This section seeks the thickness of a film with (11-20) faces for which MgCdSe2 (P3m1) attains a band gap of 2.27 eV, allowing a deviation of 0.04 eV. The band gap is calculated with LDA using SIESTA. The calculations were performed on crystal structures that had first been relaxed with PBEsol. Runs were possible at 4.3, 6.4, 8.5 and 10.7 Å only, and the discussion below is confined to these settings.

As a starting point, the calculation at 4.3 Å gives 2.69 eV. The value obtained at the extreme setting used first is too high. This leaves only the settings on one side to be examined, beginning with 6.4 Å, for which the calculation gives 2.25 eV. As this value is within the tolerance of the target, the search is concluded, having required two runs in total.